The maximum zone-centre phonon frequency without LO shift of 9 crystals that contain nitrogen is not yet known. One with 1433.1 cm⁻¹, within 40.0 cm⁻¹, is wanted. They are calculated one at a time with PET-MAD-S 1.6 in UPET. The mean nearest-neighbour distance of each candidate is known from earlier calculations. The table lists it.

```
candidate          mean nearest-neighbour distance (Å)
ScVN2 (R-3m)                                     2.112
ZrHfGeN (R3m)                                    2.393
HfBN2Cl (I-4m2)                                  1.788
ZrSi2Ge3N8 (Pm)                                  1.790
Al2CuSiN4 (P-6m2)                                1.857
YAl2InN4 (P3m1)                                  1.965
CaCuN (P6_3/mmc)                                 2.286
Ti2NbN3 (Immm)                                   2.114
YSc3Al2N6 (Cm)                                   2.043
```

The candidates are crystals that contain nitrogen. In earlier results for such crystals, a larger mean nearest-neighbour distance mostly went with a lower maximum zone-centre phonon frequency without LO shift. This rule guides the search.

The first candidate is Al2CuSiN4. Its maximum zone-centre phonon frequency without LO shift comes out at 720.0 cm⁻¹. The result is below the target, so a crystal with a smaller mean nearest-neighbour distance comes next. This is HfBN2Cl, with 1.788 Å. Its result is 1707.0 cm⁻¹. By a straight line through the last two results, the target lies near a mean nearest-neighbour distance of 1.807 Å. ZrSi2Ge3N8 comes closest among the rest (1.790 Å) and gives 1010.8 cm⁻¹. The search ends without a match. The results so far and the rule behind the search put the wanted mean nearest-neighbour distance between 1.788 Å and 1.790 Å. No untried candidate falls in that range. The closest result was for HfBN2Cl, at 1707.0 cm⁻¹.